Using VASP with r2SCAN+rVV10, we locate the biaxial strain in the (001) plane at which Sn4Te2Se3S2O (Pm) reaches a volume per atom of 25.503 Å³ to within 0.030 Å³. The available settings are limited to 0, +0.8, +1.6 and +2.4 %.

The first run, at +1.6 %, gives 25.946 Å³. So far the result is too high. From physics, stretching a crystal usually gives it more volume. This points to +0.8 %, and the run gives 25.734 Å³.

From a straight line through the two most recent runs, the target lies at roughly -0.07 %. At 0 %, the closest available setting, we find 25.506 Å³. The result meets the target of 25.503 Å³ within the tolerance, so the search stops after three runs.